# Targeting a specified band gap in MgO (rock salt) through control of share of Mg replaced by Zn

The question addressed is which share of Mg replaced by Zn brings the band gap of MgO (rock salt) to 1.3 eV, within 0.1 eV. Answers are obtained from PBEsol calculations carried out in GPAW 26.7.0. Within this study, a crystal can be evaluated at 0, 25, 50, 75 and 100 % only.

A first calculation is made at 50 % and returns 1.6 eV.

As the result exceeds the target and its dependence on the setting is not yet known, a second point is taken at 100 %, which gives 0.9 eV.

A straight line through the last two results reaches the target at about 71 %. The nearest available setting, 75 %, gives 1.1 eV.

The settings 50 % and 75 % are neighbours, and the target of 1.3 eV lies between their results, but neither result is within the tolerance. The closer of the two is 75 %, with 1.1 eV. A linear interpolation between them reaches the target at about 65 %.